# How to search crystals that contain gallium for a target effective electron mass

Among 14 crystals that contain gallium, we look for one whose effective electron mass comes to 0.29 mₑ, allowing 0.01 mₑ either way. We calculate the effective electron mass with PBEsol in GPAW 26.7.0, one crystal at a time.

Earlier calculations give us the minimum direct gap of every candidate. These values are collected in the following table.

\begin{tabular}{lrr}
\hline
candidate & structure & minimum direct gap (eV) \\
\hline
Y2Al3GaN6 & Cm & 2.48 \\
NaGaTe2 & I-42d & 1.45 \\
CaGa2Se4 & I-4 & 2.14 \\
GaSnF5 & Immm & 3.76 \\
AlGa3Ag4Te8 & C2 & 0.43 \\
GaCuS2 & R-3m & 1.37 \\
Ga3AlAs4 & I-42m & 0.75 \\
Al3Ga4As7 & P1 & 1.03 \\
YScGaN3 & P3m1 & 1.75 \\
K2GaInSe4 & I-42m & 1.98 \\
GaCd2AgS4 & I-42m & 0.84 \\
Al2GaIn2Sb5 & Cm & 0.41 \\
KGaS2 & I-42d & 2.50 \\
ZnGa2CdCu2S6 & P1 & 0.46 \\
\hline
\end{tabular}

Earlier results for crystals that contain gallium show that those with a larger minimum direct gap mostly have a larger effective electron mass as well. We can use this to guide our choice among the candidates.

We start with GaCd2AgS4, whose effective electron mass comes out as 0.12 mₑ.

Since the value is too low, a crystal with a larger minimum direct gap is chosen next. This is K2GaInSe4, with 1.98 eV, and it gives 0.22 mₑ.

The last two results define a straight line, and that line meets the target at a minimum direct gap of about 2.78 eV. Of the remaining candidates, KGaS2, with 2.50 eV, is the best match. It gives 0.35 mₑ.

A straight line through the last two results puts the target at a minimum direct gap of about 2.26 eV. Of the candidates left, CaGa2Se4 comes nearest, with 2.14 eV, and it gives 0.24 mₑ.

A linear estimate from the last two results suggests a minimum direct gap of about 2.30 eV. Among the crystals still left, Y2Al3GaN6 is nearest, at 2.48 eV. Its result is 0.29 mₑ.

This time the result is 0.29 mₑ for Y2Al3GaN6, and that meets the target. In total we needed five runs.